## Search over biaxial strain in the (001) plane for a chosen Fermi velocity in Au (fcc)

The Fermi velocity of Au (fcc) is to be brought to 13.39 ×10⁵ m/s, within 0.01 ×10⁵ m/s, by adjusting the biaxial strain in the (001) plane. Each setting is calculated with PBEsol using Elk 10.4.9. Calculations are available only at the following settings: -2.25, -1.5, -0.75 and 0 %.

At 0 %, the first run yields 13.34 ×10⁵ m/s. With the first value too low at an end of the available range, all remaining settings lie on one side of it. Next comes -1.5 %, at which the result is 13.39 ×10⁵ m/s. This is within the tolerance, and the search ends after two runs.